It was to be found which of 15 crystals that contain indium reaches a longitudinal speed of sound of 4.42 km/s, within 0.20 km/s. For this, the candidates were calculated one at a time with PET-OMat-S+D3(BJ), using UPET 0.3.1.

The table below gives the mean nearest-neighbour distance for each candidate, as obtained in earlier calculations.

```
candidate,mean nearest-neighbour distance (Å)
AlInBiAs (R3m),2.578
LaSc6InN8 (C2/m),2.220
InAlSb2 (R3m),2.706
Y2VInO7 (Cm),1.928
YScInN3 (Imm2),2.292
Al2In4SbAs5 (Cm),2.561
GaInCu2O4 (R-3m),1.910
AlGa2In2P5 (C222),2.405
Sc6GaIn2N9 (P-31m),2.221
ZnAlInSe4 (I-4),2.450
InAs (zinc blende),2.649
In4SeC2S (I-4),2.304
Al3InN4 (P-43m),1.940
Ga3InSbAs3 (Cm),2.504
ScAlIn2N4 (R3m),2.213
```

Earlier results for crystals that contain indium show that those with a larger mean nearest-neighbour distance mostly have a lower longitudinal speed of sound, and this was used to guide the choice of candidates.

The search was started with In4SeC2S, which gave 4.63 km/s.

Too high a result was obtained, and the next candidate, AlGa2In2P5, was picked for its larger mean nearest-neighbour distance of 2.405 Å. Its result is 5.57 km/s.

The rule of thumb did not hold for AlGa2In2P5: its result lies further from the target. So more than the mean nearest-neighbour distance counts, and further candidates were calculated. To bring the result down, AlInBiAs was taken next, as its mean nearest-neighbour distance of 2.578 Å is larger. It gave 3.67 km/s.

A linear estimate from the last two results places the target at a mean nearest-neighbour distance of about 2.510 Å. The nearest remaining candidate is Ga3InSbAs3, at 2.504 Å, which gave 4.30 km/s.

The target of 4.42 km/s is met within the tolerance, so this crystal is the one that was sought.